Search for a target ionisation energy among films that contain zirconium

Calculations with PBEsol in SIESTA were used to find which of 10 films that contain zirconium has an ionisation energy of 4.586 eV, within 0.100 eV. We calculated one candidate at a time. All structures were first relaxed with PBE, a method other than the one used here.

Earlier calculations provide the band gap for every candidate. These values are given in the following table.

\begin{tabular}{lrrr}
\hline
candidate & crystal structure & film & band gap (eV) \\
\hline
Sr2ZrTiO6(100) & I4/m & 8.5 Å & 2.8 \\
MgZrN2(11-20) & R-3m & 8.0 Å & 0.7 \\
ZrHfO4(010) & Pc & 5.3 Å & 3.8 \\
ZrGeO4(100) & I-4m2 & 7.7 Å & 2.6 \\
ZrSiC2(11-20) & R3m & 9.9 Å & 0.7 \\
ZrTiS4(010) & P2\_1/m & 7.5 Å & 1.0 \\
MgZrO3(11-20) & R3c & 5.3 Å & 4.3 \\
ZrTiO4(010) & P2\_12\_12 & 7.7 Å & 2.6 \\
ZrO2(100) & Pca2\_1 & 8.0 Å & 3.6 \\
Li2ZrO3(010) & C2/c & 4.5 Å & 1.7 \\
\hline
\end{tabular}

The search is guided by a trend seen in earlier results for films that contain zirconium. In these, a larger band gap is mostly accompanied by a higher ionisation energy.

The first calculation, for MgZrO3(11-20), gave 6.118 eV.

To lower the result, the next candidate needed a smaller band gap. Sr2ZrTiO6(100), with 2.8 eV, gave 5.711 eV.

With the result above the target, we turned to Li2ZrO3(010), whose band gap of 1.7 eV is smaller. It yielded 4.608 eV.

It is therefore the crystal that was looked for. The search required three runs.